This search fixes the share of In replaced by Al for which ScIn3O6 (R3) reaches a maximum zone-centre vibration frequency of 632 cm⁻¹, give or take 5 cm⁻¹. Calculations: PBEsol, VASP. We can run the calculations only at 0, 33.3, 66.7 and 100 %.

At 66.7 % the calculation returns 686 cm⁻¹.

That is too high, and one run does not show which way to go. A second run at 33.3 % gives 631 cm⁻¹.

The result falls within the tolerance, and the search ends.

Between the runs, interpolation places exactly 632 cm⁻¹ at roughly 33.9 %.